Finding the biaxial strain in the plane normal to [110] that gives CdSe (zinc blende) a chosen pressure

At which biaxial strain in the plane normal to [110] does CdSe (zinc blende) reach a pressure of -0.34 GPa, within 0.02 GPa? We answer this with PBE calculations in the unnamed code. Any run has to use one of -0.2, +0.57, +0.71 and +3.82 %.

The first run, at +0.57 %, gives -0.27 GPa.

It is known that stretching a crystal lowers the pressure in it. As the current value is too high, the search moves to +0.71 % and obtains -0.33 GPa.

Target reached: +0.71 % gives -0.33 GPa, using two runs in total.